In this search, the setting that changes is the pressure, and the goal is a lattice parameter b of 15.84 Å for La2LuAl3O9 (Cmmm), within 0.01 Å. All runs use PBE in VASP. The calculations can only be carried out at a fixed set of settings, namely 0, 2.5, 5 and 7.5 GPa.

The first run, at 0 GPa, gives 15.97 Å.

The value so far is too high. Since pressure usually shortens the lattice parameters, the next setting to try is 2.5 GPa, on the side this points to. It gives 15.90 Å.

A linear estimate from the last two runs puts the target near 4.6 GPa. The nearest setting we can use is 5 GPa, and it yields 15.84 Å.

This is close enough to the target of 15.84 Å, so the search stops after three runs.